## The share of P replaced by Sb at which Nb2Cd3P4 (P-43m) attains a given density of states near the Fermi level

The question is at which share of P replaced by Sb the density of states near the Fermi level of Nb2Cd3P4 (P-43m) reaches 0.618 states/eV per atom, within 0.005 states/eV per atom. Calculations with r2SCAN in GPAW provide the answer. Calculations are available only at 0, 25, 50, 75 and 100 %, so the search is confined to these settings.

The value obtained at 0 %, the starting point, is 0.561 states/eV per atom. With the first run placed at one end of the range of settings and its result too low, the remaining candidates all lay on one side, and the following run, at 50 %, gave 0.603 states/eV per atom. A straight line through the last two results reaches the target at about 68 %. The nearest available setting is 75 %, which gives 0.629 states/eV per atom. The search thus closes without a match. The results at 50 % and 75 % lie on either side of the target of 0.618 states/eV per atom, with 75 % the nearer at 0.629 states/eV per atom, but neither is within the tolerance. Joining the two results by a straight line puts the target at approximately 64 %.